At which strain along [110] under uniaxial stress does the transverse strain of AlNi (CsCl type) reach −0.348 %, within 0.070 %? Calculations with HSE06 in the unnamed plane-wave code answer this. Only the values -2, -1, +1 and +2 % can be sampled in the calculations.

We start at −2 %. The result is 0.611 %.

The value is too high at this point. We moved to −1 %, since a crystal that is stretched in one direction usually shrinks across it. The new value is 0.304 %.

From a straight line through the last two points, the target lies at about +1.1 %. The run at +1 % gives −0.305 %.

The value is within the tolerance. No further runs are needed. The search took three runs.

The runs are collected in the table that follows, in the order they were carried out.

```json
[
  {"strain (%)": -2, "transverse strain (%)": 0.611},
  {"strain (%)": -1, "transverse strain (%)": 0.304},
  {"strain (%)": 1, "transverse strain (%)": -0.305}
]
```